## Tuning the density of Ni2SiGe (Pmm2) by biaxial strain in the (001) plane

For Ni2SiGe (Pmm2), the biaxial strain in the (001) plane is sought at which the density equals 7.09 g/cm³ within 0.01 g/cm³. All runs use PET-OMat-S in UPET 0.3.1. Calculations are available only at the following settings: -1, 0, +1 and +2 %.

A first calculation at 0 % returns 7.30 g/cm³. The value so far is too high. Since stretching a crystal usually lowers its density, the next setting is +2 %, on the side this points to. It gives 7.09 g/cm³. Here the result is close enough to 7.09 g/cm³ to fall within the tolerance, which ends the search.